Among 11 crystals that contain silicon, we seek one whose minimum direct gap is 5.04 eV within 0.10 eV, calculating candidates one by one with PBE+D3(BJ) in Quantum ESPRESSO. The crystal structures had previously been relaxed with PBE.

The mean atomic mass is already known for every candidate and is listed in the following table.

| candidate | mean atomic mass (u) |
|---|---|
| Si3PbC4 (P3m1) | 42.44 |
| Li2Al2SiGe3O12 (P1) | 25.29 |
| Si5GeN8 (R-3m) | 23.22 |
| ZnSiN2 (Pna2_1) | 30.37 |
| Si5GeC6 (P3m1) | 23.76 |
| Zn2SiSnO6 (R3) | 37.35 |
| SiO2 (rutile) | 20.03 |
| SiSbAsO7 (P6_3) | 33.68 |
| Lu2Si2O7 (C2/m) | 47.10 |
| MgSiN2 (R-3m) | 20.10 |
| SiO2 (P3_221) | 20.03 |

Earlier results for crystals that contain silicon show that those with a higher mean atomic mass mostly have a smaller minimum direct gap, and this guides the choice of candidate. The calculation for Lu2Si2O7, the first candidate, yields 4.90 eV. To raise the result, a candidate with a lower mean atomic mass is needed, and Si3PbC4 (42.44 u) is calculated next, giving 0.98 eV. The result for Si3PbC4 has moved away from the target, contrary to the rule of thumb, so the mean atomic mass is evidently not all that matters. The search continues nonetheless. To raise the result, a candidate with a lower mean atomic mass is needed, and SiO2 (rutile) (20.03 u) is calculated next, giving 5.08 eV. This is the crystal that was sought, and the search ends after three runs.